Runs with LDA in CP2K were made to find the strain along [11-20] under uniaxial stress at which GaBAsN (P-6m2) had a volume per atom of 15.634 Å³, within 0.010 Å³. Only the settings -1, 0, +1 and +2 % were available for the runs.

At 0 %, the first run gave 15.478 Å³. The run left the value too low. As stretching a crystal usually gives it more volume, the setting was moved to +1 %, and the result was 15.556 Å³. Following a straight line through the last two points, the target was expected at about +2.0 %. The next run, at +2 %, gave 15.629 Å³. This was within the tolerance of the target, and the search ended after three runs.